The aim is to find the pressure that brings the density of LiVSe2 (R-3m) to 5.5 g/cm³, within 0.1 g/cm³. We answer this with PBEsol in GPAW. The available settings are limited to 0, 2, 4 and 6 GPa.

A first run at 0 GPa gives a value of 5.0 g/cm³. So far the result is too low. From physics, pressure raises the density. This points to 4 GPa, and the run gives 5.3 g/cm³. From a straight line through the two most recent runs, the target lies at roughly 6.7 GPa. At 6 GPa, the closest available setting, we find 5.5 g/cm³. The search therefore ends after three runs, since the result falls within the tolerance.